## Finding the biaxial strain in the (001) plane that gives Ti3Au (Pm-3n) a wanted density

This section searches for the biaxial strain in the (001) plane that brings the density of Ti3Au (Pm-3n) to 8.61 g/cm³, within 0.01 g/cm³. All runs use PET-MAD-S 1.6 in UPET. For this question, the available settings are -0.8, 0, +0.8 and +1.6 %, and we cannot compute any values in between.

We start at 0 % and obtain 8.52 g/cm³.
So far the result is too low. We know that stretching a crystal usually lowers its density. This points to -0.8 %, which yields 8.61 g/cm³.
The search stops here, with two runs in total, because this value matches 8.61 g/cm³ closely enough.